## Finding the pressure that gives GaP (zinc blende) the wanted volume per atom

Goal: find the pressure that brings the volume per atom of GaP (zinc blende) to 19.97 Å³ within 0.02 Å³, using PET-MAD-S 1.6 calculations in UPET. My runs are limited to 0, 0.5, 1 and 2 GPa.

At 0 GPa the result is 20.22 Å³. It is known that pressure lowers the volume per atom. The value I have is too high, so I stepped to 0.5 GPa on the appropriate side and obtained 20.09 Å³. From the last two runs, a linear estimate points to about 0.96 GPa, so I chose 1 GPa as the nearest available setting. It gives 19.97 Å³. That is within tolerance, so I stopped there.